For Ti (bcc), the pressure is to be found at which the density of states near the Fermi level comes to 2.252 states/eV per atom ± 0.009 states/eV per atom. Each setting is calculated with PBE in SIESTA 5.4.2. The possible settings for a run are limited to 0, 1.5, 3 and 6 GPa, so the answer has to be found among these values.

Run 1 is made at 0 GPa. It gives 2.324 states/eV per atom.

The value obtained at the extreme setting used first is too high. This leaves only the settings on one side to be examined, beginning with 1.5 GPa, for which the calculation gives 2.276 states/eV per atom.

The value moved toward the target but did not reach it. Going further, to 6 GPa, gives 2.154 states/eV per atom.

A linear estimate from the last two points puts the target near 2.4 GPa, so the run is made at 3 GPa, the closest setting available, and gives 2.233 states/eV per atom.

The target of 2.252 states/eV per atom is bracketed by the neighbouring settings 1.5 GPa and 3 GPa, but it is reached by neither of them within the tolerance. The smaller deviation belongs to 3 GPa, with 2.233 states/eV per atom. Drawing a straight line between the two results, the target would lie at about 2.3 GPa.